We look for a crystal among 12 crystals that contain carbon whose density is 8.0 g/cm³, to within 0.4 g/cm³. Each candidate is calculated separately with PBE, using GPAW. We already know the mean atomic mass of all candidates, as listed here.

```json
[
  {"candidate": "Hf4CN3", "structure": "Pm-3m", "mean atomic mass (u)": 96.00},
  {"candidate": "Hf2NbMoC4", "structure": "Cmm2", "mean atomic mass (u)": 74.23},
  {"candidate": "TiSiSnC", "structure": "P3m1", "mean atomic mass (u)": 51.67},
  {"candidate": "ZrTaAlC3", "structure": "C2/c", "mean atomic mass (u)": 55.86},
  {"candidate": "Si2Ge3C3", "structure": "P3m1", "mean atomic mass (u)": 38.76},
  {"candidate": "ZrNbC2", "structure": "P4/mmm", "mean atomic mass (u)": 52.04},
  {"candidate": "ZrHf2C3", "structure": "Immm", "mean atomic mass (u)": 80.71},
  {"candidate": "TaNb3C4", "structure": "P-6m2", "mean atomic mass (u)": 63.46},
  {"candidate": "HfWCN", "structure": "P4/mmm", "mean atomic mass (u)": 97.09},
  {"candidate": "Sc3SnC", "structure": "Pm-3m", "mean atomic mass (u)": 53.12},
  {"candidate": "GeSiC2", "structure": "P6_3mc", "mean atomic mass (u)": 31.18},
  {"candidate": "TiCO4", "structure": "Pmn2_1", "mean atomic mass (u)": 20.65}
]
```

To guide the choice, we rely on a trend seen in earlier results for crystals that contain carbon: where the mean atomic mass is higher, the density is mostly higher as well.

We begin with GeSiC2. Result: 4.5 g/cm³. The value falls short of the target. A candidate with a higher mean atomic mass is ZrNbC2 (52.04 u), and its result is 7.2 g/cm³. Joining the two latest results by a straight line, we expect the target near a mean atomic mass of 58.22 u. We take ZrTaAlC3, whose mean atomic mass of 55.86 u is nearest, and obtain 8.1 g/cm³. This crystal is therefore the one we were looking for, and the search ends after three runs.